We want the biaxial strain in the (001) plane at which the strain normal to the plane of ScInN2 (C2/m) comes to 0.604 %, give or take 0.100 %. Calculations with PBEsol in VASP 6.6.1 should tell us. The choice is restricted to the settings we can actually run, which are -2, -1, +1 and +2 %.

The first run, at +1 %, gives -0.605 %. So far the result is too low. We know that a crystal that is stretched in a plane usually gets thinner across it, so that points to -1 % as the next setting. It gives 0.651 %. That result is within the tolerance, which wraps up the search after two runs.